Task: find the biaxial strain in the (0001) plane at which the minimum direct gap of Al4InAs2P3 (R3m) reached 1.60 eV, within 0.01 eV. Calculations were run with LDA in SIESTA. Structures used here came from an earlier relaxation with PBE. Runs were possible only at 0, +0.8, +1.6 and +2.4 %.

The first run, at 0 %, gave 1.66 eV. The result of the first run, made at an end of the range of settings, was too high. That left only the settings on one side. +1.6 % was tried next and gave 1.53 eV. Fitting a straight line to the last two runs gave about +0.74 %. The closest setting on hand, +0.8 %, was run next and gave 1.60 eV. The search ended here, since the result was inside the tolerance. Total: three runs.